Adjusting the biaxial strain in the (001) plane to bring Ta3NbO10 (Amm2) to a target band gap

Aim: find the biaxial strain in the (001) plane at which Ta3NbO10 (Amm2) has a band gap of 2.895 eV (tolerance 0.010 eV). Method: PBEsol, run in VASP. Calculations are limited to the settings -3.6, -2.4, -1.2 and 0 %.

Starting at −3.6 % gives 2.965 eV. An end setting was used first and its value is too high. Only one side is left to search, and −2.4 % comes next, with 2.897 eV. Inside the tolerance, so search finished. Total: two runs.